Using MACE-MPA-0 in MACE, the Young's modulus is calculated for candidates from a set of 14 crystals of three elements, one after another, until one reaches 141 GPa within 9 GPa. Values of the volume per atom for the candidates are known from earlier calculations and are collected below.

```
candidate,volume per atom (Å³)
ErNi4Ag (F-43m),14.006
Si2Ge3Pb (C222_1),24.569
Fe3CoB4 (Pm),7.758
Hf3NbO8 (Pm-3m),10.825
GeSnPb3 (Cm),37.022
Nb4Cu3Ir (P4/mmm),15.322
Co5Ir3Si8 (Cm),12.823
Al2CuB6 (R-3m),8.336
MnCoAs (P-62m),13.173
Sr3GaO (Pm-3m),27.058
Zr3GeO8 (P-43m),11.243
TaAl6W (C2/m),14.770
Y2SeC (R-3m),20.267
ScAlO3 (P4/mbm),9.579
```

Earlier results for crystals of three elements indicate that the volume per atom and the Young's modulus mostly move in opposite directions. Candidates with a larger volume per atom are therefore expected to have a lower Young's modulus.

For the first candidate, Zr3GeO8, the calculated Young's modulus is 219 GPa. This is too high, so the next candidate should have a larger volume per atom: Nb4Cu3Ir, with 15.322 Å³. It gives 135 GPa. That result is within the tolerance, so this is the crystal that was sought.